### Finding the volume per atom at which P (bcc) reaches a target pressure

Calculations with RPBE in VASP 6.6.1 were used to determine the volume per atom at which P (bcc) attains a pressure of 8 GPa, within 1 GPa. Only the settings 13.269, 13.846, 15, 15.577 and 16.154 Å³ are accessible in the present set of runs.

A first calculation at 15 Å³ results in −4 GPa. At this stage the result was too low. It is known that a smaller volume means a higher pressure, so 13.846 Å³ was chosen next, giving 4 GPa.

At 13.269 Å³, the setting closest to the linear estimate of 13.27 Å³, the result is 8 GPa. This lies within the tolerance, and the search for 8 GPa ended after three runs.